## Searching films that contain mercury for a target surface energy

Which of 16 films that contain mercury has a surface energy of 0.572 J/m², within 0.007 J/m²? The surface energy is calculated with PET-OMat-S+D3(BJ) in UPET, one candidate at a time. Values of the mean nearest-neighbour distance for all candidates, known from earlier calculations, are given here.

| candidate | crystal structure | film | mean nearest-neighbour distance (Å) |
|---|---|---|---|
| Cd2HgTe2Se(11-20) | P3m1 | 6.8 Å | 2.72 |
| Zn2Hg3Te4Se(010) | Cm | 9.0 Å | 2.62 |
| ZnHg2SeS2(11-20) | P3m1 | 6.2 Å | 2.44 |
| ZnHgS2(11-20) | P3m1 | 7.9 Å | 2.35 |
| HgZnTe2(11-20) | R3m | 8.9 Å | 2.66 |
| Cd4HgS5(11-20) | R3m | 4.2 Å | 2.47 |
| CdHgTeS(11-20) | R3m | 4.4 Å | 2.56 |
| ZnCd2Hg3Te3S3(010) | Cm | 19.5 Å | 2.53 |
| ZnHgO2(11-20) | P3m1 | 6.7 Å | 1.97 |
| ZnHg2TeS2(100) | Imm2 | 4.3 Å | 2.41 |
| Zn2HgTe3(11-20) | P3m1 | 4.4 Å | 2.62 |
| HgCdTe2(100) | Pmn2_1 | 9.2 Å | 2.80 |
| Cd5HgTe3Se3(010) | Cm | 20.0 Å | 2.68 |
| HgTe(110) | zinc blende | 9.4 Å | 2.78 |
| HgS(110) | zinc blende | 18.7 Å | 2.53 |
| ZnHg4Te5(100) | Imm2 | 4.5 Å | 2.71 |

To choose among the candidates, we use what earlier results for films that contain mercury show: a larger mean nearest-neighbour distance mostly comes with a lower surface energy.

For ZnCd2Hg3Te3S3(010), the first candidate, the calculated surface energy is 0.322 J/m². Because this is too low, we try ZnHgO2(11-20), which has a smaller mean nearest-neighbour distance (1.97 Å), and obtain 0.570 J/m². That is within the tolerance of the target, and this crystal is the one we wanted.